# The biaxial strain in the (0001) plane needed for a given mean nearest-neighbour distance of Co10NiCu (P3m1)

At which biaxial strain in the (0001) plane does the mean nearest-neighbour distance of Co10NiCu (P3m1) reach 2.4677 Å, within 0.0005 Å? Calculations with MACE-MPA-0 in MACE answer the question. Calculations are available only at -1.6, -0.8, 0, +0.8 and +1.6 %.

Starting at 0 %, the result is 2.4653 Å.

So far the value is too low. It is known that stretching a crystal usually moves its atoms apart, and this points to +0.8 % as the next setting. The calculation there gives 2.4663 Å.

The last two runs, joined by a straight line, point to about +1.92 %. The nearest setting on offer is +1.6 %. It gives 2.4675 Å.

This meets the target of 2.4677 Å within the tolerance, which ends the search.